Among 12 crystals that contain selenium, I looked for one with a formation energy of -0.60 eV/atom, within 0.03 eV/atom. I calculated the formation energy with HSE06+D3(BJ) in the unnamed code, one candidate at a time. From earlier calculations I already have the mean nearest-neighbour distance of every candidate. They are listed here:

| candidate | structure | mean nearest-neighbour distance (Å) |
|---|---|---|
| H6Se4C13 | P-1 | 1.3055 |
| SeCO | R3m | 1.3339 |
| H3Se2C4NO | P-1 | 1.3159 |
| Ga2Se2S3 | C2/m | 2.3437 |
| Ga2SeS4 | C2/m | 2.2765 |
| ZnGeSe3 | R-3 | 2.4044 |
| Zn2SiGeSe6 | R3 | 2.3946 |
| Ga2Se3S2 | Cm | 2.3672 |
| Se3C4N5 | P-1 | 1.4657 |
| ZnSiSe3 | R-3 | 2.3819 |
| Ga2SeS | Cm | 2.3506 |
| Sn3SeS5 | R3 | 2.5582 |

The choice of candidates follows earlier results for crystals that contain selenium: there, those whose mean nearest-neighbour distance is larger mostly have a formation energy that is lower.

First I calculated Ga2Se3S2 and got -0.45 eV/atom.

Too high. I picked Sn3SeS5 next, with a larger mean nearest-neighbour distance of 2.5582 Å, and obtained -0.59 eV/atom.

Since this result is within the tolerance, I stopped here. This is the crystal the search was for.